For NaLiGa2Te4 (I-4), we look for the thickness of a film with (100) faces that gives an ionisation energy of 5.351 eV within 0.004 eV. Each run is a calculation with PBEsol in GPAW 26.7.0. Runs are available at 6.8, 10.1, 13.5 and 16.9 Å and at no other settings.

A first calculation is made at 10.1 Å. The result is 5.260 eV.

Too low so far. To find out which way the value moves, we try 13.5 Å and obtain 5.343 eV.

Since the previous step did not go far enough, the search continues at 16.9 Å, with the result 5.352 eV.

The result falls within the tolerance, and the search stops after three runs.